### Search over biaxial strain in the (0001) plane for a chosen density of states near the Fermi level in AlCo (R-3m)

The aim is to find the biaxial strain in the (0001) plane at which the density of states near the Fermi level of AlCo (R-3m) reaches 0.94 states/eV per atom, to within 0.01 states/eV per atom. The density of states near the Fermi level is calculated with PBEsol in VASP. Calculations are available only at the following settings: -2, -1, 0, +1 and +2 %.

At 0 %, the first run yields 0.90 states/eV per atom. This is too low, and one run does not show which way to move, so a second run is made at +1 %. It gives 0.87 states/eV per atom. Drawing a straight line through the last two results gives about −1.3 % for the target. The run is made at −1 %, the nearest available setting, and yields 0.94 states/eV per atom. As this falls within the tolerance, the search is complete.